The question is at which strain along [001] under uniaxial stress the mean nearest-neighbour distance of NbW2MoSe8 (Pmm2) reaches 2.5429 Å, within 0.0008 Å, and PBE+D3(BJ) calculations in VASP are used to find it. We can run the calculation at -3, -1.5, 0, +1.5 and +3 % and at no other setting.

Starting at 0 %, the calculation yields 2.5399 Å. Because stretching a crystal usually moves its atoms apart, a result that is too low points toward +3 %. Running that setting gives 2.5451 Å. Following a linear estimate based on the last two runs, the target lies near +1.7 %. The nearest available choice, +1.5 %, gives 2.5431 Å. That meets the target within the tolerance, so we can stop here.